## Matching a set change in volume per atom within point defects in crystals that contain sulfur

Candidates: 12 point defects in crystals that contain sulfur. Target: a change in volume per atom of 2.2 %, within 0.2 %. Method GFN1-xTB, code tblite, one candidate per run.

Earlier calculations give the distance to the site's neighbours of each candidate:

```
candidate   crystal structure                                                                defect  mean distance to neighbours (Å)
NbMoS4                  P-6m2                                            Cl-doped, cell of 24 atoms                           2.5752
TiS                   WC type                                            Cl-doped, cell of 54 atoms                           2.8235
NbMo3Se4S4               P3m1                                            As-doped, cell of 36 atoms                           2.6099
W4SeS7                     Pm                                                               14.3% P                           2.4720
W2MoS6                     Cm                                            Ta-doped, cell of 36 atoms                           2.4406
W4Se7S                     Pm                                                              14.3% Bi                           2.8909
TaW2MoS8                P-6m2                                            Te-doped, cell of 36 atoms                           2.7440
Mo4Se7S                  P3m1                                            As-doped, cell of 36 atoms                           2.6144
WMo3Se4S4                P3m1                                                              6.25% As                           2.5728
ZrMoS4                  P-6m2  Cl-doped, −1.6% biaxial strain in the (0001) plane, cell of 24 atoms                           2.5733
ZrW3S8                  P-6m2                                            Cl-doped, cell of 36 atoms                           2.6304
Ti2CuS4                spinel                                            Pt-doped, cell of 28 atoms                           2.5189
```

Trend from earlier results, limited to point defects in crystals that contain sulfur: larger distance to the site's neighbours, mostly larger change in volume per atom. Candidates are picked accordingly.

The first candidate is As-doped Mo4Se7S, with a calculated change in volume per atom of -2.4 %. To bring the value up, W4Se7S with 14.3% Bi is taken next, with a larger distance to the site's neighbours of 2.8909 Å. It gives 2.2 %. It matches the target of 2.2 %. Search complete after two runs.